### Target shear modulus of AlN (zinc blende): determination of the required share of Al replaced by Sc

Sought is the share of Al replaced by Sc at which AlN (zinc blende) has a shear modulus of 53.0 GPa, within 2.0 GPa. Calculations with PET-OMat-S in UPET 0.3.1 are used. Runs are restricted to 0, 25, 50, 75 and 100 %, and no other settings can be used.

The first run, at 0 %, gives 125.4 GPa.

A result above the target was obtained at the very first setting, which lay at one end of the range. Only one direction was therefore left open, and 50 % was run next, giving 62.5 GPa.

Not far enough yet. The next run is made further on, at 100 %, and gives 49.0 GPa.

A linear estimate from the last two runs puts the target near 85 %. At 75 %, the closest setting available, 54.1 GPa is obtained.

This result lies within the tolerance of the target value, so no further runs were made.